Among 16 crystals that contain aluminium, one with a lattice thermal conductivity at 300 K of 51.45 W/(m K) within 2.00 W/(m K) is sought. PET-OMat-S+D3(BJ) calculations in UPET 0.3.1 treat one candidate at a time. The following values of Debye temperature come from earlier calculations on the candidates.

| candidate | elastic Debye temperature (K) |
|---|---|
| Al5AsP4 (Imm2) | 494.2 |
| AlAgHg2Te4 (I-42m) | 151.2 |
| AlGa2AsP2 (Cm) | 404.9 |
| AlGa2P2N (Cm) | 499.8 |
| AlAs (zinc blende) | 381.6 |
| Al2InAsP2 (I-4m2) | 371.5 |
| Al2InP2N (Imm2) | 457.7 |
| Al4Sb2AsP (I-42m) | 341.6 |
| AlN (NiAs type) | 1106.8 |
| AlInAs2 (P-4m2) | 287.2 |
| Al2Ga4Sb3As3 (P3m1) | 286.2 |
| Al2GaAsP2 (I-4m2) | 434.8 |
| Al3As2P (P3m1) | 418.3 |
| Al2InSbP2 (Imm2) | 316.6 |
| Al2BAsP2 (I-4m2) | 519.5 |
| Al5InAs6 (C222) | 347.8 |

Earlier results for crystals that contain aluminium show that those with a higher Debye temperature mostly have a higher lattice thermal conductivity at 300 K. This trend guides the choice of candidates, and it applies only to crystals that contain aluminium.

The search begins with Al2InAsP2, whose lattice thermal conductivity at 300 K comes out at 27.66 W/(m K).

Too low: the search moves to a higher Debye temperature, choosing AlGa2P2N (499.8 K). The result is 29.66 W/(m K).

The next candidate, Al2BAsP2, has a higher Debye temperature of 519.5 K and gives 26.82 W/(m K).

The result for Al2BAsP2 moved away from the target, against the rule of thumb, so the Debye temperature is not all that counts. The search continues. The next candidate, AlN, has a higher Debye temperature of 1106.8 K and gives 52.27 W/(m K).

The value lies within the tolerance, so this crystal is the answer to the search.